This section determines the share of Se replaced by S at which PbSe (rock salt) attains a density of 7.25 g/cm³, with a tolerance of 0.03 g/cm³. All runs use PBE in CP2K. Only the settings 0, 25, 50, 75 and 100 % can be computed.

We begin at 0 %. The result is 7.86 g/cm³. The opening run sat at one end of the range of settings. Its value is too high. This leaves only the settings on one side. The search continues with 50 %, which yields 7.57 g/cm³. The direction was right, but the step was too short. At 75 %, further along, the value is 7.42 g/cm³. A further step in the same direction is needed. The run at 100 % gives 7.27 g/cm³. This lies within the tolerance. The search ends here.